The task was to set the biaxial strain in the (100) plane so that Zr2TaMoC4 (C2/m) had a volume per atom of 12.2 Å³, within 0.1 Å³. Calculations with PBE in VASP answered it. The available settings were -3, -1.5, 0, +1.5 and +3 %. No others could be used.

The search began at -3 %, which gave 11.3 Å³. The current value was too low. The next step followed from the fact that stretching a crystal usually gives it more volume. We chose -1.5 %. It gave 11.6 Å³.

The linear estimate from the last two runs was about +1.5 %. The nearest setting we could use was +1.5 %. There the value was 12.0 Å³. We drew a straight line through the last two results. It hit the target near +3.0 %. We ran the closest setting, +3 %, and got 12.3 Å³. The target was 12.2 Å³, and this result fell within the tolerance. The search ended.